We search 10 crystals of space group R3m for a shear modulus of 33.11 GPa, within 2.00 GPa, calculating one candidate after another with MACE-MPA-0 as implemented in MACE 0.3.16.

The volume per atom of every candidate is already known from earlier calculations. The table below collects these values.

```
candidate	volume per atom (Å³)
Al2NiAg	15.0
MgGeN2	12.5
TaNbMnMo3	15.9
InAlSb2	32.9
ZnSiSb2	28.7
GaTlP2	24.2
Al8Sb4AsP3	25.1
ZrTaSiC	15.0
Al2B3As5	17.6
AlIn3SbP3	27.1
```

Earlier work on crystals of space group R3m suggests a helpful rule for them: where the volume per atom is larger, the shear modulus is mostly lower. This guides the choice. The first candidate is ZnSiSb2, with a shear modulus of 13.98 GPa. Since the result is below the target, the next candidate should have a smaller volume per atom. We pick GaTlP2 (24.2 Å³), which gives 24.21 GPa. That is too low, so we turn to a crystal with a smaller volume per atom: Al2B3As5, whose volume per atom is 17.6 Å³. It gives 34.60 GPa. This is the crystal we were looking for, so the search stops here.